The task is to find, among 9 crystals that contain antimony, one with a volume per atom of 31.020 Å³, within 0.700 Å³. Candidates are calculated one after another with PBEsol in the unnamed plane-wave code.

The table gives the known mean atomic mass of every candidate.

```
candidate    structure  mean atomic mass (u)
Ga6Sb5P             Cm                    88
Ba2AlSbO6       P4/mmm                    52
Ga2BSb2As         P3m1                    78
NaCdSb            Pnma                    86
KGeSb           P6_3mc                    78
B5SbAs3P           R3m                    43
Sc2Ga2SbN5       I-4m2                    42
GaB2SbP2          P3m1                    46
Ga3In3Sb5As         Cm                   103
```

Among crystals that contain antimony, a higher mean atomic mass has mostly gone with a larger volume per atom in earlier results. This guides which candidate to try next. The search begins with Sc2Ga2SbN5, for which the volume per atom is 13.795 Å³. The result lies below the target, so we pick Ga6Sb5P, whose mean atomic mass of 88 u is higher. Its result is 26.968 Å³. From a straight line through the two most recent results, the target corresponds to a mean atomic mass of about 102 u. The closest remaining crystal is Ga3In3Sb5As (103 u), with a result of 30.460 Å³. The result is within the tolerance, so this is the crystal we were looking for.